### Choosing pressure to set the density of states near the Fermi level of V2Ni (antifluorite)

Using PBE in VASP 6.6.1, I look for the pressure at which V2Ni (antifluorite) reaches a density of states near the Fermi level of 1.833 states/eV per atom, within 0.009 states/eV per atom. Runs are available at 0, 3, 6 and 12 GPa and at no other settings.

Starting at 0 GPa, I get 1.933 states/eV per atom. My first run used the setting at one end of the range, and its result came out too high. That leaves only settings on one side, so I ran 3 GPa next, which gives 1.883 states/eV per atom. The linear estimate from the last two runs is about 6.0 GPa. I run the closest setting, 6 GPa, and get 1.836 states/eV per atom. It matches the target of 1.833 states/eV per atom within the tolerance. Search complete.